Which of 14 films with (11-20) faces has an ionisation energy of 7.29 eV, within 0.10 eV? Ionisation energy is calculated one candidate at a time with PBEsol in Quantum ESPRESSO 7.5. Band gap for each candidate, from earlier calculations:

| candidate | crystal structure | film | band gap (eV) |
|---|---|---|---|
| Zn4HgS5(11-20) | R3m | 7.7 Å | 1.8 |
| Na5BrCl4(11-20) | R-3m | 4.0 Å | 4.3 |
| La3YO6(11-20) | P3m1 | 5.8 Å | 2.5 |
| AlBN2(11-20) | P3m1 | 7.1 Å | 2.5 |
| AlGa4As5(11-20) | R3m | 4.0 Å | 1.6 |
| AlIn2SbAs2(11-20) | P3m1 | 8.6 Å | 1.0 |
| NaSbO3(11-20) | R-3 | 8.0 Å | 1.9 |
| Al2O3(11-20) | R-3 | 7.2 Å | 3.6 |
| Pb2TeSe(11-20) | R-3m | 4.4 Å | 1.3 |
| MgAlGaO4(11-20) | R3m | 6.3 Å | 2.6 |
| ZnCd3Se2S2(11-20) | R3m | 6.2 Å | 1.7 |
| InBSbP(11-20) | P3m1 | 3.9 Å | 0.9 |
| AgInTe2(11-20) | P3m1 | 6.8 Å | 0.8 |
| CsRbTiF6(11-20) | P3m1 | 12.1 Å | 4.5 |

Earlier results for films with (11-20) faces show that those with a larger band gap mostly have a higher ionisation energy. This guides the choice. Run 1 is AgInTe2(11-20), with ionisation energy at 5.14 eV. The result is too low, so Al2O3(11-20) follows, its band gap larger at 3.6 eV. Result 7.29 eV. It is within tolerance, so this is the crystal sought.